Among 10 crystals that contain cobalt, the search looks for a density of 10.8 g/cm³, allowing 0.2 g/cm³. Each candidate is calculated separately with PBEsol in VASP. Known beforehand for all candidates is the mean atomic mass, given here:

| candidate | structure | mean atomic mass (u) |
|---|---|---|
| Fe2Co2BC | Pm | 42.1 |
| CoHg5O6 | P3m1 | 96.5 |
| FeCo2Ni | I4/mmm | 58.1 |
| CoCuPt | Imm2 | 105.9 |
| Co4CuIrWMo | Pm | 96.4 |
| Fe2CoCu | Cmcm | 58.5 |
| CoNi2PdSi8 | Pmm2 | 42.3 |
| Co4NiRh | P3m1 | 66.2 |
| TaVCo6 | Cmme | 73.2 |
| MnCo2Ni4Pd | Pmm2 | 64.2 |

Earlier results for crystals that contain cobalt show that those with a higher mean atomic mass mostly have a higher density. This guides the choice of candidates.

The search starts with Co4NiRh, which gives 9.9 g/cm³. Too low. A crystal with a higher mean atomic mass is chosen, TaVCo6 (73.2 u), and gives 10.9 g/cm³. This crystal is the one sought, and the search stops after two runs.